Using PBE+D3 in CP2K, we search for the strain along [010] under uniaxial stress at which ZnSnSeC (I2_12_12_1) has a uniaxial stress of −0.56 GPa, to within 0.10 GPa. Calculations are available only at -1.5, -0.75, +0.75 and +1.5 %.

Starting at +0.75 %, we obtain 0.51 GPa. The value so far is too high. Since more stretching needs more tensile stress, the next run used −1.5 %, which gave −0.99 GPa. A straight line through the last two runs reaches the target at about −0.86 %. The nearest available setting, −0.75 %, gives −0.49 GPa. The target of −0.56 GPa is thus met within the tolerance, and the search stops here.